Among 10 crystals of four elements, one with a degree of spin polarisation near the Fermi level of 55.5 %, within 3.0 %, was sought. Candidates were calculated one after another with PBEsol, using Quantum ESPRESSO.

The mean atomic mass was already known for each candidate and is listed below.

| candidate | structure | mean atomic mass (u) |
|---|---|---|
| HfCrCN | R3m | 64.1 |
| AlFeCoNi | P4mm | 50.1 |
| Sr2ZrRuO6 | C2/m | 46.4 |
| MnNiRhSn | F-43m | 83.8 |
| InCuSn2O6 | Pmm2 | 51.2 |
| CoIr5Si2Ge | Pm | 127.6 |
| LaCoAgGe2 | I-4m2 | 90.2 |
| Fe2Ni2AsP | R-3m | 55.8 |
| CoHgSeO | P3m1 | 88.6 |
| LaCoAuGe2 | I-4m2 | 108.0 |

Earlier results for crystals of four elements showed that those with a higher mean atomic mass mostly had a lower degree of spin polarisation near the Fermi level, and this guided the choice of candidates.

First, Sr2ZrRuO6 was taken, giving a degree of spin polarisation near the Fermi level of 94.9 %. To bring the value down, MnNiRhSn was calculated next, its mean atomic mass being 83.8 u and thus higher. The result was 31.7 %. A linear estimate from the last two results placed the target near a mean atomic mass of 69.7 u. The closest candidate left was HfCrCN, with 64.1 u, which gave 54.4 %. This crystal matched the target of 55.5 %, and the search was ended after three runs.